# Searching crystals of space group R3m for a chosen mean nearest-neighbour distance

Among 14 crystals of space group R3m, which has a mean nearest-neighbour distance of 2.3108 Å? We accept a deviation of 0.0300 Å. The mean nearest-neighbour distance comes from PBEsol calculations in the unnamed plane-wave code, one candidate at a time.

We already have the mean atomic mass for all candidates. The table lists it.

```
candidate,mean atomic mass (u)
Si4GeC5,24.50
B5SbAs3P,43.16
CsLiTaNbO6,50.97
Al3Ga4Sb7,86.58
AlIn3As2P2,72.90
Cd2TeSe,107.85
TiC,29.94
Ge4Sn5C,89.61
Hf2InC,120.95
GaB6P7,25.10
Pt4Si3Ge,117.15
ZnSnN2,53.03
Y2AlGaN4,41.32
Sr2ClF3,44.61
```

Earlier results for crystals of space group R3m link the two properties: a higher mean atomic mass usually means a larger mean nearest-neighbour distance. We use this to choose.

1. First comes CsLiTaNbO6, with a result of 1.9966 Å.
2. Since the value is too low, the next candidate has a higher mean atomic mass. That is Al3Ga4Sb7, with 86.58 u. Its result is 2.6502 Å.
3. A linear estimate from the last two points gives a mean atomic mass of about 68.09 u. Of those left, AlIn3As2P2 comes nearest, with 72.90 u. It gives 2.5051 Å.
4. The last two results, joined by a straight line, point to a mean atomic mass of about 54.58 u. Nearest among the remaining crystals is ZnSnN2, with 53.03 u. Its result is 2.0374 Å.

The search stopped after four runs without a match. The guiding rule and the results place the wanted mean atomic mass between 53.03 u and 72.90 u. No untried crystal lies in this interval. The closest value, 2.5051 Å, belonged to AlIn3As2P2.